Which of 9 crystals of three elements has an effective hole mass of 0.35 mₑ, within 0.04 mₑ, is determined by calculating the effective hole mass of one candidate at a time with r2SCAN+rVV10 in the unnamed code. The calculations used structures previously relaxed with r2SCAN. For each candidate, the band gap from earlier calculations is given in the following table.

```
candidate  structure  band gap (eV)
AlGa4P5          R3m           1.81
MnCd3S4         Pmm2           1.52
AlGa4N5          R3m           2.47
AlGa4Sb5         R3m           0.53
AlGa4As5         R3m           1.11
MnCd3Te4        Pmm2           1.42
CsFeS2          Immm           1.36
MnCd3Se4        Pmm2           1.16
TiSnO3        P2_1/m           2.33
```

The selection relies on a trend seen in earlier results for crystals of three elements: a larger band gap mostly accompanies a larger effective hole mass.

The search begins with CsFeS2, which gives 1.32 mₑ. This is above the target, so a crystal with a smaller band gap is taken next: AlGa4Sb5, with a band gap of 0.53 eV. It gives 0.08 mₑ. With the value too low, the next choice is AlGa4As5, whose band gap of 1.11 eV is larger. The calculation gives 0.14 mₑ. This is below the target, so a crystal with a larger band gap is taken next: MnCd3Se4, with a band gap of 1.16 eV. It gives 0.34 mₑ. With this result the target of 0.35 mₑ is met within the tolerance, and the search among the crystals ends here.